# Biaxial strain in the (010) plane required for a target in-plane stress in ZrO2 (Pca2_1)

This entry documents a search for the biaxial strain in the (010) plane at which ZrO2 (Pca2_1) attains an in-plane stress of 5.649 GPa (tolerance 1.000 GPa), using r2SCAN in VASP. Calculations are available only at the following settings: -3, -1.5, +1.5 and +3 %.

The first run, at -1.5 %, gives -6.096 GPa. As more stretching needs more tensile stress, and the value obtained so far was too low, the search continued with +1.5 %. The result was 5.279 GPa. The target is reached at +1.5 %, where the result is 5.279 GPa, after two runs.